To identify which of 15 crystals of space group P6_3/mmc had a formation energy of -1.09 eV/atom within 0.08 eV/atom, the candidates were calculated individually with r2SCAN in VASP 6.6.1. For each candidate, the mean nearest-neighbour distance obtained in earlier calculations is listed in the table that follows.

| candidate | mean nearest-neighbour distance (Å) |
|---|---|
| KS | 3.1470 |
| NaSiPb | 2.9993 |
| KCuP | 2.6360 |
| LiSe | 2.5812 |
| YMgGe | 2.8365 |
| CaCuP | 2.5600 |
| Ti2GaSi | 2.5448 |
| Al3Ag | 2.6389 |
| BaNbS3 | 2.6841 |
| LiS | 2.3606 |
| Au2Bi | 2.8730 |
| YMg2 | 3.1579 |
| LuAl3 | 2.8104 |
| SnO2 | 1.9140 |
| SiO2 | 1.6025 |

Earlier results for crystals of space group P6_3/mmc showed that those with a larger mean nearest-neighbour distance mostly had a higher formation energy, and this guided the choice of candidates.

The search began with SiO2, which gave a formation energy of -3.04 eV/atom. To raise the result, a candidate with a larger mean nearest-neighbour distance was selected, namely Ti2GaSi (2.5448 Å). It gave -0.33 eV/atom. By a linear estimate from the two latest results, the target corresponds to a mean nearest-neighbour distance of about 2.2805 Å. The closest remaining candidate, LiS at 2.3606 Å, yielded -1.11 eV/atom. The crystal was therefore the one sought, and the search concluded.